Finding the share of Te replaced by S that gives NbTe2 (CdI2 type) a set lattice parameter a

Which share of Te replaced by S gives NbTe2 (CdI2 type) a lattice parameter a of 3.4695 Å, within 0.0200 Å? Each run is an r2SCAN+D3(BJ) calculation in VASP. Only the settings 0, 12.5, 50, 87.5 and 100 % are open for runs.

Starting at 0 %, the result is 3.6853 Å. First run at an extreme setting: the value is too high. All remaining settings lie on one side of it. Next is 50 %, with a result of 3.4833 Å. This meets the target within the tolerance, and no further runs are needed.